The aim is to find, among 10 crystals that contain tellurium, one with a Debye temperature of 196 K within 7 K. Candidates are calculated one at a time with MACE-MPA-0 in MACE.

The volume per atom of every candidate is known from previous calculations and is tabulated as follows.

| candidate | structure | volume per atom (Å³) |
|---|---|---|
| EuTe | rock salt | 34.741 |
| NaGa2AgTe4 | I-4 | 33.575 |
| Cd3TeSeS | Imm2 | 30.809 |
| KGdTe2 | R-3m | 37.018 |
| Y5ScAs3Te3 | Cm | 26.395 |
| Zr4Te3SO4 | R3 | 17.381 |
| Cs4TeSe5 | Cm | 41.858 |
| MgZnCd2Hg2Te6 | C2 | 35.323 |
| Cs2TeSe2 | Cmc2_1 | 42.298 |
| Sn3Te2S | P-3m1 | 30.013 |

The choice is guided by earlier results for crystals that contain tellurium: in these, a larger volume per atom mostly accompanies a lower Debye temperature. First, Cd3TeSeS is calculated, giving 174 K. The value lies below the target. The next candidate has a smaller volume per atom: Sn3Te2S, at 30.013 Å³, which gives 197 K. This crystal fulfils the requirement. No further candidates are examined.